Target: a band gap of 3.167 eV for Ba2GeO4 (I4/mmm), within 0.005 eV. The strain along [001] under uniaxial stress is varied. Runs use r2SCAN in the unnamed plane-wave code. Runs are available only at -1, 0, +1 and +2 %.

The search starts at 0 %. The result is 3.130 eV. The result is too low. One point does not give a direction. So the next run is at -1 %, giving 3.166 eV. This is within the tolerance. The search ends.